The aim here is to find the pressure for which La2CoPdSi4 (Amm2) has a density of 6.273 g/cm³, to within 0.040 g/cm³. Calculations were carried out with VASP 6.6.1 at the PBEsol level. Runs are available at 0, 4, 8 and 16 GPa and at no other settings.

At 16 GPa, the calculated value is 7.060 g/cm³. Because pressure raises the density, a result that is too high points towards 8 GPa. The calculation at that setting gives 6.705 g/cm³. The last two values, joined by a straight line, point to about -1.7 GPa. Since 0 GPa is the closest available setting, it was used next and gives 6.283 g/cm³. This meets the target within the tolerance, and the search is therefore complete.